### Selection by band gap within a set of crystals that contain magnesium

This search covers 11 crystals that contain magnesium. The target is a band gap of 4.8 eV, within 0.2 eV. G0W0@PBE calculations in VASP are run for one candidate at a time. The atomic positions and cell shapes were taken from a prior PBE relaxation.

The following table gives the mean atomic mass of all candidates. These values were available before the search.

```
candidate             mean atomic mass (u)
MgTiO3 (P4mm)                         24.0
Mg2ZrTiS6 (R3)                        38.0
BaMgTi2O6 (Pmm2)                      35.3
Mg2TiGeO6 (R3)                        26.5
MgO (P6_3/mmc)                        20.2
Mg3Sb2 (Pn-3m)                        63.3
Mg2PBr (P3m1)                         39.9
Mg2ZnCdO4 (P3m1)                      36.3
CsMgCl3 (P6_3/mmc)                    52.7
MgCN2 (R-3m)                          16.1
Mg2Ge (antifluorite)                  40.4
```

Within crystals that contain magnesium, the mean atomic masses and band gaps from earlier results mostly move in opposite directions. A higher mean atomic mass thus points to a smaller band gap. This guides which candidate is tried next.

The search begins with Mg2PBr, which gives a band gap of 2.9 eV. The target is higher than this result. A candidate with a lower mean atomic mass is therefore chosen. Mg2TiGeO6, at 26.5 u, gives 5.3 eV. Too high, so we move to a higher mean atomic mass. The candidate is BaMgTi2O6, at 35.3 u. The calculation yields 4.7 eV. The tolerance is met by this crystal. The search took three runs in total.